A search over biaxial strain in the (001) plane for a chosen strain normal to the plane of Fe3NiB2 (Cmcm)

The aim was to find the biaxial strain in the (001) plane at which the strain normal to the plane of Fe3NiB2 (Cmcm) reached 1.73 %, within 0.20 %. This was done with PBEsol calculations in VASP 6.6.1. Runs could be performed only at -2, -1, +1 and +2 %.

The first value obtained, at −1 %, was 0.87 %. The result up to this point had been too low. As a crystal that is stretched in a plane usually gets thinner across it, −2 % lay on the side that should correct this, and it gave 1.79 %. The result lay within the tolerance of the target, so the search for 1.73 % was complete after two runs.